The aim is to find, among 12 films that contain magnesium, one whose surface energy comes to 0.29 J/m², within 0.05 J/m². I ran PBEsol in the unnamed plane-wave code for one candidate at a time. Each candidate's mean nearest-neighbour distance is known from earlier calculations and is given in the following table.

```
candidate         crystal structure    film  mean nearest-neighbour distance (Å)
Mg2Zn2CdTe5(010)               Imm2   4.4 Å                                 2.64
La2MgMnO6(11-20)                R-3   8.2 Å                                 1.97
Sr2MgSb2(100)                Cmc2_1   4.7 Å                                 2.94
MgZn3O4(11-20)                  R3m   4.8 Å                                 1.88
MgNi2P(100)                    Pnma  16.0 Å                                 2.31
MgSb2O6(100)               P4_2/mnm   4.7 Å                                 1.94
MgO(110)                  rock salt  10.4 Å                                 2.05
MgZnSe2(10-10)                 R-3m   7.7 Å                                 2.46
Mg2Zn2HgSe5(100)              I-4m2   6.2 Å                                 2.47
Mg2CdSe3(010)                    Cc  12.7 Å                                 2.55
MgZn4SeS4(11-20)                R3m   3.9 Å                                 2.26
MgCdHg3S5(100)                 Imm2   6.2 Å                                 2.46
```

Earlier results show that, among films that contain magnesium, a larger mean nearest-neighbour distance mostly goes with a lower surface energy. This guided which candidate I tried next. The search began with Mg2CdSe3(010), which gave a surface energy of 0.43 J/m². The value lies above the target, so I went on to Mg2Zn2CdTe5(010), whose mean nearest-neighbour distance is larger (2.64 Å). It gave 0.28 J/m². That matches the target of 0.29 J/m² within the tolerance, which makes this crystal the one sought. The search took two runs.